Selecting, from crystals that contain strontium, a crystal of given maximum zone-centre phonon frequency without LO shift

Calculations with PET-MAD-S 1.6 in UPET 0.3.1 are used to find, among 11 crystals that contain strontium, a crystal with a maximum zone-centre phonon frequency without LO shift of 1506 cm⁻¹, within 30 cm⁻¹. The candidates are treated one at a time.

Previous calculations have established the mean nearest-neighbour distance of each candidate. The table below presents these values.

```
candidate     structure  mean nearest-neighbour distance (Å)
Sr2Ca2SiGe       Pmn2_1                                 3.12
SrAgN          P4_2/mmc                                 2.27
SrN2             I4/mmm                                 1.66
SrCaCu2P2         P-3m1                                 2.59
CsSrBrCl2        P4/mmm                                 3.10
Sr3SeS2           P-3m1                                 3.05
SrHg2As2           R-3m                                 2.76
BaSrBi           I4/mmm                                 3.46
SrHfCl2           P-3m1                                 2.82
SrAl2       cubic Laves                                 3.09
SrSiN2           P4/nmm                                 1.98
```

The choice of candidates draws on earlier results for crystals that contain strontium, which indicate that a larger mean nearest-neighbour distance mostly goes together with a lower maximum zone-centre phonon frequency without LO shift.

The first candidate is SrCaCu2P2, with a maximum zone-centre phonon frequency without LO shift of 267 cm⁻¹. The result is below the target, which points to a crystal with a smaller mean nearest-neighbour distance. For SrN2, with a mean nearest-neighbour distance of 1.66 Å, the value obtained is 1515 cm⁻¹. With this result, the crystal sought has been found, the target of 1506 cm⁻¹ having been met after two runs.